## Using biaxial strain in the (001) plane to adjust the maximum atomic spin moment of Sr2CrMoO6 (P4/mmm)

The goal is a maximum atomic spin moment of 2.069 μB for Sr2CrMoO6 (P4/mmm), with a tolerance of 0.005 μB. We vary the biaxial strain in the (001) plane and calculate each case with LDA in VASP. The choice is restricted. Runs are possible at -1, 0, +1 and +2 %, and not at values in between.

The search begins at 0 %, and this run gives 2.036 μB. The result is too low, but one point alone does not show the direction. A second run at +2 % gives 2.103 μB.

A linear estimate from the last two runs puts the target at about +1.0 %. The closest setting we can use is +1 %, and it gives 2.071 μB. We are now within the tolerance, and the search is complete.